# Matching a required Debye temperature within crystals of space group P-43m that contain tellurium

Which of 9 crystals of space group P-43m that contain tellurium has a Debye temperature of 145 K within 6 K? Candidates are calculated one at a time with r2SCAN in VASP 6.6.1. Known mean nearest-neighbour distances of the candidates, from earlier calculations, are as follows.

```json
[
  {"candidate": "Mg3CdTe4", "mean nearest-neighbour distance (Å)": 2.8024},
  {"candidate": "Mg4TeSe3", "mean nearest-neighbour distance (Å)": 2.6110},
  {"candidate": "MgHg3Te4", "mean nearest-neighbour distance (Å)": 2.8179},
  {"candidate": "MgBe3Te4", "mean nearest-neighbour distance (Å)": 2.5223},
  {"candidate": "CdHg3Te4", "mean nearest-neighbour distance (Å)": 2.8442},
  {"candidate": "Cd3PbTe4", "mean nearest-neighbour distance (Å)": 2.8947},
  {"candidate": "Hg3PbTe4", "mean nearest-neighbour distance (Å)": 2.9045},
  {"candidate": "Mg4Te3Se", "mean nearest-neighbour distance (Å)": 2.6795},
  {"candidate": "Mg3HgTe4", "mean nearest-neighbour distance (Å)": 2.8021}
]
```

For crystals of space group P-43m that contain tellurium, earlier results show that those with a larger mean nearest-neighbour distance mostly have a lower Debye temperature. The next candidate is chosen on this basis. Starting with Hg3PbTe4, the calculated Debye temperature is 68 K. To raise the value, a crystal with a smaller mean nearest-neighbour distance is taken: Mg3HgTe4, at 2.8021 Å. Its result is 174 K. A straight line through the last two results places the target at a mean nearest-neighbour distance of about 2.8301 Å. Of the remaining candidates, MgHg3Te4 is nearest, at 2.8179 Å, and gives 146 K. This is the crystal sought, and the search ends.